Finding the share of Br replaced by Cl that gives Zn2PBr (P3m1) the wanted lattice parameter c

We looked for the share of Br replaced by Cl at which the lattice parameter c of Zn2PBr (P3m1) comes to 6.6949 Å, give or take 0.0200 Å. All runs were done with r2SCAN+D4+SOC in the unnamed plane-wave code. We only have calculations at 0, 33.3, 66.7 and 100 %, so those are the settings to choose from.

The search begins at 33.3 %, with a result of 6.8020 Å. Too high so far. To see which way the value moves, we add a run at 0 %, which gives 6.8857 Å.

The last two points, joined by a straight line, hit the target at about 76 %. At 66.7 %, the nearest setting on offer, the result is 6.6972 Å. This lands within the tolerance around the target of 6.6949 Å, so no further runs are needed.